**Screening films with (010) faces that contain sulfur by ionisation energy**

The search covers 12 films with (010) faces that contain sulfur and looks for an ionisation energy of 5.57 eV ± 0.06 eV. Each candidate gets its own PBE calculation in VASP.

Earlier calculations supply the band gaps listed here for all candidates.

<table>
<tr><th>candidate</th><th>crystal structure</th><th>film</th><th>band gap (eV)</th></tr>
<tr><td>Zn2CdSe2S(010)</td><td>Cm</td><td>4.1 Å</td><td>2.279</td></tr>
<tr><td>MgMnS2(010)</td><td>Cm</td><td>3.6 Å</td><td>0.447</td></tr>
<tr><td>Na2LaLuS4(010)</td><td>C2/m</td><td>6.1 Å</td><td>1.866</td></tr>
<tr><td>Ag4GeCS6(010)</td><td>Cm</td><td>5.9 Å</td><td>0.843</td></tr>
<tr><td>Zn4CdTeS4(010)</td><td>R3m</td><td>4.0 Å</td><td>2.502</td></tr>
<tr><td>Pb6Se5S(010)</td><td>C2/m</td><td>19.7 Å</td><td>0.352</td></tr>
<tr><td>CuSbS2(010)</td><td>Pnma</td><td>3.8 Å</td><td>0.777</td></tr>
<tr><td>ZnCd2Te2S(010)</td><td>Cm</td><td>8.8 Å</td><td>1.589</td></tr>
<tr><td>AgBiS(010)</td><td>Pnma</td><td>4.4 Å</td><td>0.488</td></tr>
<tr><td>Zn2Cd3S5(010)</td><td>Cm</td><td>8.1 Å</td><td>1.888</td></tr>
<tr><td>ZnCdHgS3(010)</td><td>Cm</td><td>4.1 Å</td><td>1.900</td></tr>
<tr><td>Cd4SeS3(010)</td><td>Cm</td><td>4.2 Å</td><td>2.300</td></tr>
</table>

Among films with (010) faces that contain sulfur, earlier results show that a larger band gap mostly goes with a higher ionisation energy. This guides the choice.

The first candidate is Cd4SeS3(010), with an ionisation energy of 6.08 eV.

That is too high, so the next candidate has a smaller band gap: ZnCd2Te2S(010), at 1.589 eV. It gives 5.53 eV.

The result matches the target of 5.57 eV within the tolerance. This is the crystal the search looks for.